## SrHfO3 (R3m): setting the band gap by pressure

The task is to find the pressure at which the band gap of SrHfO3 (R3m) reaches 3.732 eV, within 0.003 eV. We answer this with PBEsol calculations in VASP. You can pick from 0, 5, 10 and 20 GPa, and no other settings are possible for the runs.

We start at 0 GPa and get 3.726 eV.

The first run, at the outermost setting, gave a value that is too low. With that, the search can only move in one direction. Next comes 5 GPa, with a result of 3.733 eV.

That is close enough to 3.732 eV, and the search ends after two runs.